The task is to find which of 16 crystals of space group Pmma has a Debye temperature of 410.0 K, within 10.0 K. We shall calculate the Debye temperature with SevenNet-l3i5 in SevenNet 0.13.0, taking one candidate after another. Here is the volume per atom of each candidate, as found in earlier calculations.

```
candidate  volume per atom (Å³)
Sr2SiGeO6                10.766
HfCoSi2                  15.056
TaNbP2                   16.103
TaNbC2                   11.346
TiSiO4                   20.858
SiSn                     27.298
Fe2CoNi                  11.408
CaScAl4                  19.763
GeSn                     29.240
HfPdSi2                  16.555
PtW                      15.555
Ni2CuGe2                 13.220
TaNbN2                   10.873
CrFeTe2                  20.363
WMoN2                    10.226
HfRuSi2                  15.839
```

Among crystals of space group Pmma, a larger volume per atom has mostly gone with a lower Debye temperature in earlier results, and this helps us decide what to try next.

1. We begin with GeSn, which gives a Debye temperature of 176.8 K.
2. Since the value is too low, we look for a smaller volume per atom. CaScAl4 has 19.763 Å³, and its result is 425.1 K.
3. A linear estimate from the last two results suggests a volume per atom of about 20.339 Å³. Among those left, CrFeTe2 is nearest at 20.363 Å³. Its result is 258.1 K.

Here the search finishes, and it has not turned up the crystal we wanted. Based on our results and on the rule used to choose candidates, a volume per atom between 19.763 Å³ and 20.363 Å³ would be expected, but none of the candidates still untried has one. Of everything we computed, CaScAl4's value of 425.1 K was the closest.